# Search over strain along [0001] under uniaxial stress for a chosen mean nearest-neighbour distance of Zn2TeSe (R3m)

At which strain along [0001] under uniaxial stress does the mean nearest-neighbour distance of Zn2TeSe (R3m) come to 2.497 Å, within 0.001 Å? The search answers this with PBEsol calculations in VASP. Calculations are available only at 0, +1, +2 and +3 %.

The first run is at +2 %. It gives 2.502 Å. A result that is too high calls for a change of setting. The change is chosen because stretching a crystal usually moves its atoms apart. +1 % is taken next. It yields 2.495 Å. +1 % and +2 % are neighbouring settings. The target of 2.497 Å lies between their results. Neither result is within the tolerance. The closer one is +1 %, with 2.495 Å. A straight line between the two results reaches the target at about +1.3 %.